The task is to find, among 11 crystals of space group I4mm, one with a mean nearest-neighbour distance of 2.8060 Å within 0.0300 Å. The mean nearest-neighbour distance is calculated with PBE in VASP 6.6.1, candidate by candidate. The candidates and their known mean atomic masses are listed below.

| candidate | mean atomic mass (u) |
|---|---|
| Cs2CdCl3F | 71.9 |
| Pt6BiSb | 187.7 |
| YTlPdO4 | 66.2 |
| ZrHf3Si4S4 | 72.3 |
| FeNi3Pt | 85.4 |
| YGaInN3 | 52.6 |
| NaYZnN2 | 41.1 |
| HfWSe5 | 108.2 |
| Ti2Cu3IrW2 | 105.8 |
| Zn5Sn7 | 96.5 |
| AlCoAg | 64.6 |

Among crystals of space group I4mm, a higher mean atomic mass has mostly gone with a larger mean nearest-neighbour distance in earlier results, and the choice follows this.

We start with HfWSe5. Its mean nearest-neighbour distance comes out as 2.4205 Å.

The value falls short, so we choose a higher mean atomic mass. Pt6BiSb, with 187.7 u, gives 2.8111 Å.

The target of 2.8060 Å is met, and the search ends with this crystal.